For Al2AsP (R3m), a change in volume per atom of -2.6 % is wanted, within 0.1 %. The pressure that gives it is found from GFN1-xTB calculations in tblite. Calculations can be carried out at 0.5, 1, 1.5 and 2 GPa, and at no other settings.

First, 1 GPa is tried. It gives -1.4 %.

Too high a value is obtained. One run does not show the direction. A second run is therefore made at 0.5 GPa, with -0.7 %.

The target is placed at about 1.86 GPa by a straight line through the last two runs. The run at 2 GPa, the nearest setting, gives -2.7 %.

With this, the tolerance is met after three runs. No further runs are made.

The following table shows all runs described so far. Earlier runs are placed first.

| pressure (GPa) | change in volume (%) |
|---|---|
| 1 | -1.4 |
| 0.5 | -0.7 |
| 2 | -2.7 |